### The thickness of a film with (11-20) faces at which SrPtAs (P6_3/mmc) reaches the wanted work function

The aim was a work function of 3.50 eV for SrPtAs (P6_3/mmc), within 0.01 eV, by adjusting the thickness of a film with (11-20) faces. All runs were PW91 calculations in GPAW. Bear in mind that the structures were relaxed with a different method, PBE, before these runs. The calculations can only be run at 4.3, 6.4, 8.6 and 10.7 Å.

The first run, at 6.4 Å, gave 3.67 eV. Since the result is above the target and one run says nothing about the direction, I ran a second calculation at 4.3 Å, which came to 3.50 eV. That falls within the tolerance, so no further runs were needed.